We want to find, among 12 films that contain iron, a crystal whose net spin moment per atom is 1.218 μB, allowing 0.060 μB. The net spin moment per atom is calculated for one candidate after another with revPBE in SIESTA. The structures used here were not relaxed with the same method. They had been relaxed earlier with PBEsol.

Earlier calculations give the density of states near the Fermi level of each candidate, as listed below.

| candidate | crystal structure | film | DOS within 0.2 eV of the Fermi level (states/eV per atom) |
|---|---|---|---|
| Fe2CoPd(110) | P4/mmm | 7.6 Å | 0.84 |
| FeNi3(111) | – | 8 Å, Ni at the surface | 0.78 |
| FeCoNi(100) | I4mm | 3.7 Å | 1.14 |
| Fe4Ni(100) | C2/m | 17.2 Å | 0.94 |
| Fe2Co3Ni3(111) | – | 8 Å, Co at the surface | 0.93 |
| NbFeO4(100) | Cmmm | 13.0 Å | 0.37 |
| SrFe2O3(100) | Cmmm | 5.8 Å | 0.58 |
| Mg3Fe3Br2F10(100) | – | 10 Å, Br at the surface | 0.56 |
| Fe2Ni3Pd3(111) | – | 8 Å, Pd at the surface | 0.72 |
| Fe9Pt5Ru6(111) | – | 11 Å, Ru at the surface | 1.32 |
| FeCoO2(110) | P4/mmm | 4.2 Å | 0.51 |
| Fe3Pt(111) | Cu3Au type | 4.2 Å | 1.14 |

In earlier results for films that contain iron, the density of states near the Fermi level and the net spin moment per atom mostly rise together: a higher density of states near the Fermi level tends to come with a larger net spin moment per atom. This informs which candidate we take. We start with Fe3Pt(111), which gives 2.291 μB. Too high. The next candidate, SrFe2O3(100), has a lower density of states near the Fermi level of 0.58 states/eV per atom and gives 1.111 μB. Since the value is too low, we pick a candidate with a higher density of states near the Fermi level. That is Fe2Ni3Pd3(111), at 0.72 states/eV per atom, which yields 1.101 μB. The result for Fe2Ni3Pd3(111) went against the rule of thumb, away from the target. This shows the density of states near the Fermi level is not the whole story, and the search continues. We are below the target, so we move to a higher density of states near the Fermi level and take FeNi3(111) (0.78 states/eV per atom). The result is 1.216 μB. With this crystal the target of 1.218 μB is met, and the search ends after four runs.